The question is which strain along [0001] under uniaxial stress gives Sc3AlO6 (R3) a density of 3.891 g/cm³, with a tolerance of 0.007 g/cm³. PET-MAD-S 1.6 calculations in UPET settle it. The available settings are -3, -1.5, 0, +1.5 and +3 %. No other setting can be run.

Starting at 0 %, the result is 3.960 g/cm³. It is known that stretching a crystal usually lowers its density. Because the current value is too high, the next run used +1.5 % and obtained 3.927 g/cm³. By a straight line through the last two runs, the target lies at about +3.1 %. Taking the nearest setting, +3 %, the result is 3.895 g/cm³. That result is within the tolerance, and the search stops after three runs.